Finding the pressure that sets the mean nearest-neighbour distance of Pb2SeS (R-3m)

At which pressure does the mean nearest-neighbour distance of Pb2SeS (R-3m) reach 2.9487 Å, within 0.0020 Å? Calculations with PBEsol in VASP answer this. Only the values 0, 0.5, 1 and 2 GPa can be sampled in the calculations.

At 0 GPa, the first run gives 2.9821 Å. The value is too high at this point. We moved to 0.5 GPa, since pressure usually brings the atoms closer together. The new value is 2.9735 Å. A linear estimate from the last two runs puts the target near 1.94 GPa. The closest setting is 2 GPa. It gives 2.9494 Å. The value is within the tolerance. No further runs are needed. The search took three runs.